### Crystals that contain phosphorus: crystal with a given band gap

Task: among 15 crystals that contain phosphorus, find one with a band gap of 2.93 eV (tolerance 0.10 eV). Method: GLLB-SC, in GPAW 26.7.0, one candidate per run. Before these calculations, the structures had been relaxed with PBE+D3(BJ).

Candidates and their known mean atomic mass:

| candidate | mean atomic mass (u) |
|---|---|
| As4P3Br3 (Cm) | 63.2 |
| ZrPCl (P3m1) | 52.5 |
| CuSbP2Se6 (P-31c) | 72.1 |
| ScNbP2Br2 (Pm) | 59.9 |
| SrPbPI (Pmm2) | 113.2 |
| P2S3 (P-1) | 31.6 |
| CaMgPI (R3m) | 55.6 |
| Cd2SbPS6 (Cm) | 57.0 |
| ZrP2H2O6 (P-3m1) | 22.8 |
| CaMgPBr (R3m) | 43.8 |
| Ta2BiPS4O4 (Cm) | 66.2 |
| SnPbAsP (R3m) | 108.0 |
| CuBiP2Se6 (P-31c) | 80.8 |
| GePbAsP (R3m) | 96.4 |
| AuAsP2Se7 (C2) | 80.6 |

Trend for crystals that contain phosphorus from earlier results: higher mean atomic mass, mostly smaller band gap. The candidates are chosen accordingly.

1. Starting with ZrP2H2O6, the band gap comes out as 7.72 eV.
2. Too high. Next candidate, higher in mean atomic mass: GePbAsP (96.4 u), with 0.79 eV.
3. The linear estimate for the mean atomic mass is about 73.7 u, and of the remaining candidates CuSbP2Se6 comes nearest, with 72.1 u. It gives 1.50 eV.
4. Estimate (straight line, last two results): mean atomic mass of 23.2 u. Remaining candidate closest to it: P2S3, 31.6 u. Result: 2.90 eV.

This crystal is the one sought, and the search ends.